Screening crystals that contain copper for a target minimum direct gap

The question is which of 14 crystals that contain copper reaches a minimum direct gap of 2.751 eV, within 0.080 eV. Each candidate is calculated in turn, with HSE06 in VASP. Before these calculations, the structures had been relaxed with PBE+D3(BJ).

Known mean atomic mass of the candidates:

| candidate | structure | mean atomic mass (u) |
|---|---|---|
| GaCuBr4 | C2/m | 75.48 |
| CuSbS2 | Pnma | 62.36 |
| LiCuBr2 | P-4m2 | 57.57 |
| CuCl | P4_2/ncm | 49.50 |
| Cu2BiSbO4 | P2_1/m | 65.23 |
| CuAgCl2 | P-4m2 | 60.58 |
| CuI | wurtzite | 95.22 |
| AlCuBr2Cl2 | Cm | 53.54 |
| CuI | P3m1 | 95.22 |
| AlCuCl4 | Cmmm | 38.72 |
| CuAgBr2 | P-4m2 | 82.81 |
| LiHf2CuSe5 | Cmcm | 91.37 |
| CuI | zinc blende | 95.22 |
| CuBiSbCl | P3m1 | 107.43 |

For crystals that contain copper, earlier results link mean atomic mass and minimum direct gap. A higher mean atomic mass mostly comes with a smaller minimum direct gap. The choice below follows this.

The first candidate, AlCuBr2Cl2, gives 3.176 eV.

The result is too high. Next is a crystal with a higher mean atomic mass: Cu2BiSbO4, with 65.23 u. It gives 1.517 eV.

A linear estimate places the target near a mean atomic mass of 56.53 u. The next candidate is LiCuBr2 (57.57 u), the closest of those remaining, with a result of 3.522 eV.

A straight line through the last two results puts the target at a mean atomic mass of about 60.52 u. Of the candidates left, CuAgCl2 comes nearest with 60.58 u, and it gives 2.692 eV.

It meets the target of 2.751 eV within the tolerance. The search stops after four runs.